Calculations with PBE in the unnamed code, done one candidate at a time, were used to find which of 12 crystals that contain platinum has a density of 7.4 g/cm³, within 0.5 g/cm³. Known beforehand for each candidate is its mean atomic mass:

| candidate | mean atomic mass (u) |
|---|---|
| Ag5Au2Pt3 (P1) | 151.85 |
| Pt2C (I4/mmm) | 134.06 |
| Pt6IrGe (Pm-3m) | 179.42 |
| Fe5Pt (P3m1) | 79.05 |
| Pt3Ge2 (P-6m2) | 146.10 |
| ScPtC2N2 (R-3m) | 48.68 |
| PtSb4 (Im-3m) | 136.42 |
| PtAs (Pmma) | 135.00 |
| PtB10 (P4/mmm) | 27.56 |
| PtIr3 (Fm-3m) | 192.94 |
| Ta2PtS4 (P4/mmm) | 97.89 |
| PtS2 (Cmmm) | 86.40 |

Previous results for crystals that contain platinum say that a higher mean atomic mass mostly means a higher density, at least within this group. The search relies on that. Starting with Pt3Ge2, the density comes out as 14.0 g/cm³. Above target, so the next candidate has a lower mean atomic mass: PtS2 at 86.40 u. It gives 7.5 g/cm³. This crystal meets the target within the tolerance. Total: two runs.